In search of the right thickness of a film with (100) faces: the electron affinity of Al4GaP5 (I-4)

At which thickness of a film with (100) faces does the electron affinity of Al4GaP5 (I-4) reach 4.663 eV, within 0.010 eV? Calculations with PBEsol in GPAW are used to answer this question. The atomic positions and cell shapes come from a prior relaxation at the PBE level. Within this study, a crystal can be computed at 4.4, 8.7, 13.1 and 17.4 Å only.

The search begins at 4.4 Å, where the result is 4.879 eV. Since the first run already used an extreme setting and its result came out too high, there was no choice about the direction of the next step. That step was 8.7 Å, with a result of 4.827 eV. The change was in the right sense but too small, and the search proceeds further, to 13.1 Å, where the result is 4.667 eV. This meets the target within the tolerance, and three runs were needed in all.